# Which of the crystals that contain nitrogen has the wanted minimum direct gap

This search runs through 10 crystals that contain nitrogen, one calculation at a time, until one has a minimum direct gap of 1.58 eV, within 0.10 eV. All calculations use PBE+D3(BJ) in VASP.

The starting point is the volume per atom of each candidate, which earlier calculations have already supplied:

```
candidate     structure  volume per atom (Å³)
HfBrN              Pmmn                  21.0
ZrBrN              Pmmn                  21.4
InH4NF4          I4/mcm                  10.9
NbAlBr2N2            Pm                  17.3
AlB7N8             Fmm2                   9.4
ZrHf2TiBr4N4       Fmm2                  20.4
ScAl2BN4             Cm                   9.1
BN             wurtzite                   5.9
Cs2Zn3TeN2       P6/mmm                  29.7
InB5N6              R32                  10.1
```

Previous results for crystals that contain nitrogen point to a pattern. Those with a larger volume per atom tend to have a smaller minimum direct gap, and this pattern steers the search. We start with InH4NF4. Its minimum direct gap is 4.06 eV. The result is above the target. Turning to a crystal with a larger volume per atom, we pick ZrHf2TiBr4N4 (20.4 Å³) and get 1.39 eV. Too low, so we move to a smaller volume per atom. The choice is NbAlBr2N2, whose volume per atom is 17.3 Å³, and its result is 1.96 eV. No crystal turns up at the end of this search. What the calculations have shown, combined with the rule used to pick candidates, is that the right volume per atom should fall between 17.3 Å³ and 20.4 Å³. None of the candidates still untested has a value in that interval. Among the three runs carried out, ZrHf2TiBr4N4 came nearest, at 1.39 eV.